### Pressure as a means to set the mean nearest-neighbour distance of YAlInN3 (I4mm)

At which pressure does the mean nearest-neighbour distance of YAlInN3 (I4mm) reach 2.061 Å, within 0.001 Å? We answer this with LDA calculations in CP2K. The accessible settings are restricted to 0, 2.5, 5, 7.5 and 10 GPa.

The run at 2.5 GPa returns 2.071 Å. The result so far is too high. Given that pressure usually brings the atoms closer together, 7.5 GPa is run next and yields 2.061 Å. This is within tolerance, and the search ends.